We search 10 crystals of space group I-42d for one with a cohesive energy of 2.8 eV/atom to within 0.1 eV/atom, running RPA@HF calculations in VASP 6.6.1 one candidate at a time. All calculations start from structures relaxed earlier with r2SCAN. The candidates and their mean atomic mass, which is known in advance, are as follows.

| candidate | mean atomic mass (u) |
|---|---|
| AgAsN2 | 53 |
| LiAlS2 | 25 |
| LiAlO2 | 16 |
| CuBS2 | 35 |
| AgPN2 | 42 |
| NaPN2 | 20 |
| SnSe2 | 92 |
| CuPN2 | 31 |
| SnS2 | 61 |
| LiBS2 | 20 |

Earlier results for crystals of space group I-42d show that those with a higher mean atomic mass mostly have a lower cohesive energy. We use this to guide the choice.

For AgPN2, the first candidate, we obtain 3.6 eV/atom.

Too high. We move to SnS2, whose mean atomic mass is higher at 61 u, and get 3.1 eV/atom.

Since the result is above the target, we pick a crystal with a higher mean atomic mass, namely SnSe2 (92 u). It gives 2.8 eV/atom.

That is a hit: SnSe2 gives 2.8 eV/atom, close enough to 2.8 eV/atom, found after three runs.